## Matching a wanted maximum zone-centre phonon frequency without LO shift within crystals that contain rhenium

This search looks among 9 crystals that contain rhenium for one whose maximum zone-centre phonon frequency without LO shift equals 391.5 cm⁻¹, within 7.0 cm⁻¹. Candidates are calculated one after the other with optB88-vdW in CP2K. The following table gives the mean nearest-neighbour distance of the candidates, as obtained in earlier calculations.

```
candidate,structure,mean nearest-neighbour distance (Å)
TaReS4,P-6m2,2.44
ReWSe2S2,P-6m2,2.50
ReTe2,P6_3/mmc,2.74
ReSeS,R3m,2.46
ReTeS,P6_3mc,2.53
ReMoTe4,Cm,2.74
ReSnS4,P-6m2,2.53
ReO3,ReO3 type,1.88
ReTeS,R3m,2.53
```

Previous results for crystals that contain rhenium point to a common trend, in which candidates with a larger mean nearest-neighbour distance mostly have a lower maximum zone-centre phonon frequency without LO shift. This trend is used to pick the next candidate.

The first calculation is for ReSeS. Its maximum zone-centre phonon frequency without LO shift comes out as 351.8 cm⁻¹. To bring the value up, the next candidate should have a smaller mean nearest-neighbour distance. The choice is TaReS4, at 2.44 Å, which gives 392.3 cm⁻¹. At 392.3 cm⁻¹, the value for TaReS4 is within the tolerance. The search is complete after two runs.